### Finding the biaxial strain in the (001) plane that gives Sr2ZrHfO6 (I4/m) a target band gap

The task is to find the biaxial strain in the (001) plane at which Sr2ZrHfO6 (I4/m) has a band gap of 3.85 eV, within 0.01 eV. Calculations with PBEsol in VASP 6.6.1 provide the answer. You can run the calculation only at -0.8, 0, +0.8 and +1.6 %.

A first calculation at −0.8 % gives 3.89 eV.
The first value is too high, and the setting behind it already lies at the edge of the range. The remaining candidates all lie on one side, and 0 % comes next. It yields 3.85 eV.
With this result the search is complete.